Screening of crystals of space group R-3m for a target density

From 12 crystals of space group R-3m, a crystal with a density of 5.3 g/cm³, within 0.2 g/cm³, was sought. Each candidate was calculated individually with PBEsol in Quantum ESPRESSO.

The table below lists the mean atomic mass, known in advance for each candidate.

```
candidate	mean atomic mass (u)
NiPdSi4	46.2
NbAgP2	65.7
La2CF	77.2
Fe2CoNi	57.3
ZrV2B6	28.7
NbW	138.4
Ni4Rh	67.5
ScAlCO	25.0
LiAl2CuPd4	68.8
RbLaSe2	95.6
NiRh	80.8
TiPtSi4	59.2
```

Earlier results for crystals of space group R-3m had shown a tendency for those with a higher mean atomic mass to have a higher density as well, and the search made use of this.

1. Starting with TiPtSi4, we obtained 6.2 g/cm³.
2. The result was too high, so a crystal with a lower mean atomic mass was chosen next: NiPdSi4, with a mean atomic mass of 46.2 u. It gave 5.3 g/cm³.

This crystal was therefore the one sought, and the search ended.